### Finding the pressure that gives TiSnN2 (R-3m) the lattice parameter c we want

The question here is simple: which pressure gives TiSnN2 (R-3m) a lattice parameter c of 17.21 Å, to within 0.02 Å? We answer it step by step with LDA calculations in VASP. Each calculation has to use one of the settings listed here: 0, 5, 10 and 15 GPa.

The first run, at 10 GPa, gives 17.07 Å. So far the value is too low. Since pressure usually shortens the lattice parameters, the next setting to try is 0 GPa, which gives 17.34 Å. Using a linear estimate based on the last two runs, the target should lie at about 4.8 GPa. We try 5 GPa, the nearest available setting, which gives 17.20 Å. That falls within the tolerance, and the search is complete.